Looking for the right maximum zone-centre phonon frequency without LO shift among crystals of space group I-4

Which of 9 crystals of space group I-4 has a maximum zone-centre phonon frequency without LO shift of 578.3 cm⁻¹, within 20.0 cm⁻¹? To find out, we calculate the maximum zone-centre phonon frequency without LO shift with SevenNet-0 in SevenNet 0.13.0, one candidate at a time.

The table below collects the volume per atom of each candidate, taken from earlier calculations.

```
candidate,volume per atom (Å³)
Mg2SiSnSb4,33.62
Si9C,18.05
AlIn4As5,28.31
Cd4SiGeO8,14.75
HfZn4SiO8,12.96
Al4GaP5,20.87
GaPO4,15.73
YV2InO8,11.88
ZrHfGe2O8,10.68
```

Earlier results for crystals of space group I-4 offer a useful guide: those with a larger volume per atom mostly have a lower maximum zone-centre phonon frequency without LO shift.

First up is Al4GaP5, and its maximum zone-centre phonon frequency without LO shift is 392.7 cm⁻¹. The result is below the target, so we turn to a crystal with a smaller volume per atom, namely GaPO4 (15.73 Å³), which gives 1002.2 cm⁻¹. A linear estimate from the last two results points to a volume per atom near 19.30 Å³. Of those still untested, Si9C is closest at 18.05 Å³, and it comes out at 582.0 cm⁻¹. That settles it: this crystal is the one we were after.